We search 12 crystals of three elements for a band gap of 2.3 eV, allowing a tolerance of 0.2 eV. Each candidate is treated individually with SIESTA 5.4.2 at the PBE+D3 level. The crystal structures entering these calculations had been optimized with LDA.

For every candidate, the mean atomic mass is available beforehand and is summarized in the table.

| candidate | mean atomic mass (u) |
|---|---|
| Al3InO6 (R3) | 29.2 |
| NaLuS2 (R-3m) | 65.5 |
| Zn5Se2S3 (R3m) | 58.1 |
| Ga2BP3 (Cc) | 40.5 |
| Hg8SeS7 (P3m1) | 119.3 |
| Zn8SeS7 (P3m1) | 51.7 |
| GaInO3 (R-3) | 46.5 |
| Al2BiAs (R3m) | 84.5 |
| GaPO4 (P3_121) | 27.4 |
| Si3Ge3N8 (Imm2) | 29.6 |
| Al3Ga4As7 (Cm) | 63.2 |
| Cd8SeS7 (P3m1) | 75.2 |

For crystals of three elements, prior data suggest that the mean atomic mass and the band gap move in opposite directions: a higher mean atomic mass mostly coincides with a smaller band gap. This relation is used to guide the search. The initial candidate, GaPO4, returns a band gap of 4.9 eV. With the result too high, Cd8SeS7 is selected for its higher mean atomic mass (75.2 u). Its calculated value is 1.1 eV. A linear estimate from the two most recent results suggests a mean atomic mass of approximately 60.1 u. The nearest remaining candidate is Zn5Se2S3, with 58.1 u, which yields 2.0 eV. Drawing a straight line through the last two points, the target corresponds to a mean atomic mass near 52.4 u. Of those left, Zn8SeS7 is closest at 51.7 u, and its result is 2.2 eV. With this result, the desired crystal has been found after four runs in total.